Which of 10 crystals of space group Cmmm has a volume per atom of 13.382 Å³, within 0.400 Å³? The volume per atom is calculated with r2SCAN in the unnamed plane-wave code, one candidate at a time.

The known mean atomic masses of the candidates are listed below.

\begin{tabular}{lr}
\hline
candidate & mean atomic mass (u) \\
\hline
Ti4C3 & 33 \\
NaLaHf2O6 & 61 \\
HfTi2WO8 & 49 \\
V4C3O & 32 \\
NbAsSe4 & 81 \\
ZrHf3C4 & 84 \\
HfTiO4 & 48 \\
Sb4TeSO4 & 71 \\
GaIn3S4 & 68 \\
NbWSi2Ge2 & 80 \\
\hline
\end{tabular}

The choice rests on earlier results for crystals of space group Cmmm, in which a higher mean atomic mass mostly comes with a larger volume per atom. The search starts with Ti4C3, which gives 11.508 Å³. Too low, so the search moves to a higher mean atomic mass. HfTi2WO8, at 49 u, gives 11.199 Å³. HfTi2WO8 goes the wrong way, which shows that mean atomic mass is not all that matters. The search continues from here. Since the value is too low, NaLaHf2O6 follows, with its higher mean atomic mass of 61 u. The result is 13.392 Å³. This crystal meets the target within the tolerance, which ends the search.